At what strain along the line at right angles to a shortest lattice vector under uniaxial stress does W2MoSe3S3 (single layer) reach a minimum direct gap of 1.78 eV, to within 0.01 eV? To find out, we run PBE calculations in GPAW 26.7.0 at several settings. We started from structures that had been relaxed with PBEsol. Only the following settings are available for runs: -1.2, 0, +1.2 and +2.4 %.

Our first setting is 0 %, which gives 1.74 eV.

Since the result falls short and a single run shows no direction, we check -1.2 % as well. There the value is 1.79 eV.

This meets the target within the tolerance. The search took two runs in total.